Which biaxial strain in the (001) plane gives YSc6InN8 (C2/m) the wanted density

Finding the biaxial strain in the (001) plane at which the density of YSc6InN8 (C2/m) is 5.295 g/cm³, within 0.020 g/cm³, took several PET-OMAD-S calculations in UPET, which I describe below. The settings open to us are -1.5, 0, +1.5 and +3 %, and no other values can be run.

I started at 0 % and got 5.177 g/cm³. Since the value was too low and stretching a crystal usually lowers its density, the sensible next step was -1.5 %. It gave 5.291 g/cm³. Since this lies within the tolerance, the search was complete after two runs.